For LuScSi2O7 (C2), the biaxial strain in the (001) plane yielding an in-plane stress of −3.1 GPa to within 0.7 GPa is sought. MACE-MPA-0 calculations with MACE 0.3.16 are used for this purpose. No settings other than -3, -1.5, +1.5 and +3 % were available for the calculations.

The first run, at −3 %, gives −7.3 GPa. +1.5 % was tried next, because the value so far was too low and more stretching needs more tensile stress. It gave 3.4 GPa.

A straight line through the last two runs reaches the target at about −1.2 %. The nearest available setting, −1.5 %, gives −3.5 GPa. The target of −3.1 GPa is thus met within the tolerance, and no further runs were required.